### KNbO3 (R3m): finding the biaxial strain in the (11-20) plane for a given refractive index

Target: a refractive index of 2.261 for KNbO3 (R3m), within 0.004. Variable: biaxial strain in the (11-20) plane. Method: r2SCAN+D3(BJ) in the unnamed code. Only the following settings are available: -2, -1, 0, +1 and +2 %.

The search begins at 0 %, with a result of 2.232.
The result is below the target. To find the direction, a second run is made at +2 %. Result: 2.178.
By a linear estimate the target lies near −1.1 %. The nearest setting available is −1 %. Result: 2.249.
The value moved toward the target but did not reach it. A run further on, at −2 %, gives 2.263.
That meets the tolerance, and the search stops after four runs.
For exactly 2.261, interpolation gives about −1.86 %.